The question here is at which biaxial strain in the (001) plane the volume per atom of HfGeN2O (Cc) reaches 16.79 Å³, within 0.02 Å³. We'll answer it with r2SCAN calculations in VASP. Keep in mind that the choices are -1.5, -1, -0.5 and 0 %. We can't do a run at any other setting.

At -0.5 %, the result is 16.91 Å³. We know that stretching a crystal usually gives it more volume. With the current value too high, the sensible next step is -1.5 %, and that gives 16.70 Å³. A linear estimate based on the last two runs says about -1.07 %. The nearest setting we have is -1 %, giving 16.80 Å³. This result meets the target within the tolerance, and with three runs made, we're finished.